We search 12 crystals that contain cobalt for a mean nearest-neighbour distance of 2.6097 Å, allowing a deviation of 0.0300 Å. The calculations, one candidate at a time, use r2SCAN in the unnamed plane-wave code.

The following table shows the known mean atomic mass of all candidates.

```
candidate	structure	mean atomic mass (u)
CoW	CsCl type	121.39
CoRuSi4	Pmmn	45.39
Al2CoPd6	Cm	83.49
CoNi3Si4	R3	43.42
NbCo2	cubic Laves	70.26
ScTaMnCo	P4mm	84.94
TiCdCo6C2	P4/mmm	53.79
CaCo2Si4O12	C2	24.33
TiCoF6	P4/mmm	27.60
BaLaCo2O6	P4/mmm	49.01
LiScCo4Se8	F-43m	65.67
CoCuSn4	P4/mmm	99.55
```

For crystals that contain cobalt, earlier results suggest that a higher mean atomic mass mostly goes with a larger mean nearest-neighbour distance. This trend helps us decide which candidate to try next. The calculation for LiScCo4Se8, our first candidate, yields 2.4196 Å. The result lies below the target. Following the rule of thumb, we pick a crystal whose mean atomic mass is higher, namely Al2CoPd6 (83.49 u), and obtain 2.5675 Å. A straight line through the last two results puts the target at a mean atomic mass of about 88.57 u. Of the candidates left, ScTaMnCo is closest, at 84.94 u. It gives 2.6219 Å. This crystal is therefore the one we were looking for, and the search ends here.